The aim is to find the biaxial strain in the (001) plane at which the mean nearest-neighbour distance of Cu3AsS4 (P-43m) reaches 2.289 Å, to within 0.001 Å. This is determined from calculations with MACE-MPA-0 in MACE. Calculations are available only at -2.4, -1.6, -0.8 and 0 %.

The first run, at 0 %, gives 2.292 Å. At this stage the result is too high. It is known that stretching a crystal usually moves its atoms apart, so the search moved to -1.6 %, which gave 2.284 Å. A linear estimate from the last two runs puts the target at roughly -0.60 %. The closest setting available is -0.8 %, and it gives 2.288 Å. That is close enough to the target of 2.289 Å, and the search stops after three runs.